A target elastic constant C13 among crystals that contain lead

The task is to find, among 11 crystals that contain lead, a crystal with an elastic constant C13 of 25.59 GPa, to within 3.00 GPa, calculating one candidate at a time with GFN1-xTB in tblite. Here is the mean nearest-neighbour distance for each candidate, taken from earlier calculations:

| candidate | structure | mean nearest-neighbour distance (Å) |
|---|---|---|
| Si4GePbN8 | R3m | 1.90 |
| Ge5Sn4Pb | R3m | 2.60 |
| Si2PbN4 | R3m | 1.91 |
| Ge15Pb | P3m1 | 2.52 |
| ZnPb3Te3Se | P4/mmm | 3.00 |
| Ge5PbC6 | P3m1 | 2.01 |
| Si5PbC6 | P31m | 1.95 |
| Si4GePbN8 | I-4 | 1.79 |
| Si3Ge3PbC | P3m1 | 2.28 |
| Ge11Pb | P3m1 | 2.52 |
| CdPb4Se5 | I4/mmm | 2.92 |

Earlier results for crystals that contain lead show that a larger mean nearest-neighbour distance mostly goes with a lower elastic constant C13, and we use that to pick the next candidate.

The first candidate is Si5PbC6, with an elastic constant C13 of 75.23 GPa. The value lies above the target. A crystal with a larger mean nearest-neighbour distance should help, so Ge15Pb (2.52 Å) is next, giving 42.00 GPa. A straight line through the last two results puts the target at a mean nearest-neighbour distance of about 2.80 Å. Among the candidates left, CdPb4Se5 comes nearest with 2.92 Å, and it gives 26.07 GPa. So this is the crystal we were looking for.